## LiAlO2 (R-3m): adjusting strain along [0001] under uniaxial stress to reach a chosen band gap

Task for LiAlO2 (R-3m): tune the strain along [0001] under uniaxial stress until the band gap hits 8.368 eV, within 0.005 eV. All runs use HSE06@PBE in GPAW. We take structures that were relaxed beforehand with PBEsol, not with the method of these calculations. The setup allows runs at -4.5, -3, -1.5 and 0 % and at no other settings.

Starting point 0 %. Result: 8.290 eV. The value from the first run, at an end of the range, is too low. The search therefore continues on the remaining side with -1.5 %, and the result is 8.340 eV.

We fit a straight line to the last two runs, which hits the target near -2.3 %. The run at -3 %, closest to that, gives 8.370 eV. The value is close enough to 8.368 eV, so the search closes after three runs.